Search among 15 crystals that contain aluminium for a band gap of 0.646 eV within 0.100 eV, calculating one candidate at a time with rSCAN in VASP 6.6.1. The mean nearest-neighbour distance of each candidate is known from earlier calculations.

\begin{tabular}{lrr}
\hline
candidate & structure & mean nearest-neighbour distance (Å) \\
\hline
AlHO2 & Pnma & 1.371 \\
BaAl2SnO6 & P4/mmm & 1.999 \\
Al2Ru & antifluorite & 2.522 \\
AlNi & CsCl type & 2.475 \\
LaYAl2O6 & P4/mmm & 2.006 \\
Ti3Nb3Al2C4 & P-3m1 & 2.270 \\
Al2GaAsP2 & Imm2 & 2.386 \\
Al4Bi2SbAs & P-42m & 2.599 \\
NbAl3 & I4/mmm & 2.708 \\
AlGa2Sb3 & Imm2 & 2.659 \\
Al4SbAsN2 & P-42m & 2.099 \\
AlGa2N3 & P-3m1 & 2.068 \\
GaAlN2 & P3m1 & 1.903 \\
ScAlGa2N4 & Cmmm & 2.080 \\
AlAs & NiAs type & 2.622 \\
\hline
\end{tabular}

The choice is guided by earlier results for crystals that contain aluminium: where the mean nearest-neighbour distance is larger, the band gap is mostly smaller.

Run 1 is Al2GaAsP2, with band gap at 1.774 eV. To bring the result down, Al4Bi2SbAs was tried, having a larger mean nearest-neighbour distance of 2.599 Å. It gives 0.663 eV. This crystal lies within tolerance of the target, and the search is complete.